A wanted lattice parameter c for La (P6_3/mmc) by adjusting the share of La replaced by Lu

Sought: the share of La replaced by Lu that brings the lattice parameter c of La (P6_3/mmc) to 11.6970 Å, within 0.0050 Å. Each run uses PBEsol in VASP. The available settings are 0, 2.78, 6.25 and 25 %. No other setting can be run.

The first run, at 25 %, gives 11.5248 Å.

The search began at the limit of the available settings, and the result there was too low. With only one direction left open, the next run took 2.78 % and returned 11.7125 Å.

Drawing a straight line through the last two results puts the target near 4.6 %. The run at 6.25 %, the nearest setting, gives 11.6991 Å.

Since the result is within the tolerance, the search ends.